# Band gap of NaNbO3 (P4/mbm) as a function of biaxial strain in the (110) plane

At which biaxial strain in the (110) plane does the band gap of NaNbO3 (P4/mbm) reach 1.66 eV, within 0.01 eV? PBE calculations in GPAW 26.7.0 are used to find out. Runs are restricted to -1, 0, +1 and +2 %, with no intermediate settings possible.

At -1 %, the first calculation yields 1.68 eV.

Too high a value from the first run, made at the outermost setting, leaves one side to search. Running 0 % next yields 1.66 eV. This meets the target within the tolerance, which ends the search.